### Share of S replaced by Se as a route to a target volume per atom in LiGaS2 (I-42d)

Which share of S replaced by Se gives LiGaS2 (I-42d) a volume per atom of 20.81 Å³, within 0.20 Å³, is determined here by calculations with HSE06 in the unnamed plane-wave code. Runs could be performed at 0, 25, 50, 75 and 100 % and at no other settings.

The search begins at 75 %, which gives 22.52 Å³. Too high as it stands, the result leaves the direction open, so the next run is placed at 50 %. It gives 21.63 Å³. Drawing a straight line through the last two results puts the target near 27 %, so the next run is at 25 %, the closest setting available. It gives 20.83 Å³. Since this is within the tolerance of the target value, the search was complete after three runs.